# Adjusting the biaxial strain in the (11-20) plane to set the volume per atom of Zr3PtS8 (R-3m)

In this section, the biaxial strain in the (11-20) plane was sought at which the volume per atom of Zr3PtS8 (R-3m) reached 21.71 Å³ to within 0.05 Å³. The runs were made with PET-OMat-S in UPET 0.3.1. No settings other than -3, -2, -1 and 0 % could be used for the runs.

The first run, at 0 %, gave 22.66 Å³.

The value obtained so far was too high. Since stretching a crystal usually gives it more volume, the next run used -1 %, which gave 22.33 Å³.

By a linear estimate through the last two points, the target lay at about -2.9 %. At -3 %, the nearest setting that could be used, the result was 21.68 Å³.

This result met the target of 21.71 Å³ within the tolerance, which ended the search after three runs.